Out of 11 films with (010) faces, we want the one with a net spin moment per atom of 0.64 μB, give or take 0.06 μB. Each candidate gets its own PBE run in VASP 6.6.1. Earlier calculations gave the density of states near the Fermi level for every candidate. The table lists them.

| candidate | crystal structure | film | DOS within 0.2 eV of the Fermi level (states/eV per atom) |
|---|---|---|---|
| Co4Pd(010) | Immm | 5.3 Å | 1.4 |
| Co5NiRu(010) | Cm | 5.1 Å | 1.4 |
| VWO4(010) | Cmmm | 10.3 Å | 0.5 |
| Ti2CrN3(010) | Immm | 8.4 Å | 0.4 |
| Nb5Mn3Fe2(010) | – | 11 Å, Fe at the surface | 1.0 |
| Ti3Ni2Mo5(010) | – | 12 Å, Ni at the surface | 1.3 |
| Fe3Sn2Sb4(010) | – | 10 Å, Sn at the surface | 0.9 |
| ZrHfTi2Si4(010) | – | 10 Å, Zr at the surface | 0.6 |
| FeSb2(010) | Pnnm | 16.3 Å | 0.8 |
| FeB(010) | Pnma | 7.4 Å | 0.9 |
| FeCo(010) | P2_1/m | 10.0 Å | 0.9 |

For films with (010) faces, a higher density of states near the Fermi level mostly goes with a larger net spin moment per atom. That is what earlier results show. So it guides our choice. We start with ZrHfTi2Si4(010). Its net spin moment per atom comes out at 0.09 μB. That's below the target. We go for a higher density of states near the Fermi level: FeB(010), with 0.9 states/eV per atom. Result: 0.62 μB. This crystal fits. The search ends here.